For BeSe (zinc blende), the question is which pressure gives a maximum zone-centre phonon frequency without LO shift of 533 cm⁻¹, within 7 cm⁻¹. Calculations with r2SCAN, run in VASP 6.6.1, are used to answer it. Calculations are available only at the following settings: 0, 5, 10 and 20 GPa.

At 0 GPa, the starting point, the result is 493 cm⁻¹. Run one used an extreme setting and fell short of the target. With only one direction left to try, 5 GPa came next and gave 533 cm⁻¹. Since this lies within the tolerance, the search is finished.